Finding the biaxial strain in the (10-10) plane at which HfTiN2 (P-6m2) reaches a target maximum atomic spin moment

At what biaxial strain in the (10-10) plane does HfTiN2 (P-6m2) reach a maximum atomic spin moment of 0.429 μB, within 0.009 μB? Calculations with PBE in SIESTA can answer that, as follows. Before these calculations, the structures had been relaxed with a different method, PBEsol. Runs can be set up at -3, -2, -1 and 0 %, but not at any setting other than these.

The first run, at 0 %, gives 0.489 μB. At an end of the range, the first value was too high. There is nothing further out to try, so the search steps inward to −2 %, where the value is 0.406 μB. A linear estimate based on the last two runs suggests −1.4 %. The closest setting is −1 %, and the calculation there gives 0.450 μB. Between the neighbouring settings −2 % and −1 % the result passes through 0.429 μB, but neither run lands within tolerance, so no setting qualifies. The nearest is −1 %, giving 0.450 μB. A linear estimate between the two places the target near −1.5 %.

The full list of runs, in the order they were carried out, is below.

```
strain (%)  max. spin moment of an atom (μB)
0                                      0.489
−2                                     0.406
−1                                     0.450
```